Which biaxial strain in its plane puts the band gap of ZrSeS (single layer) at 0.635 eV, allowing 0.010 eV either way? Runs with PBEsol in FLEUR provide the answer. The calculations could be run only at 0, +0.5, +1 and +2 %.

At +2 %, the first calculation yields 0.818 eV. The first run sat at one end of the range of settings, and its result came out too high. That leaves settings on one side only. The next run, at +0.5 %, gives 0.635 eV. This meets the target closely enough, and the search ends.